Searching over share of Sc replaced by Bi for a target lattice parameter a in Sc2GeTe2Se2 (Pmm2)

I looked for the share of Sc replaced by Bi at which Sc2GeTe2Se2 (Pmm2) has a lattice parameter a of 5.66 Å, allowing 0.02 Å either way, and used PBE in VASP 6.6.1 for every run. The settings are limited to 0, 25, 50, 75 and 100 %, so any run has to use one of them.

At 50 %, the first run gave 5.82 Å. The value is too high, and one run alone does not show the direction. A second run at 100 % gave 5.98 Å. This took the value further from the target. I went the other way, to 25 %, and got 5.72 Å. The last two runs put the target at about 8 % on a straight line. At 0 %, the nearest available setting, I got 5.67 Å. Since this lies within the tolerance, no further runs were needed. The search took four runs in total.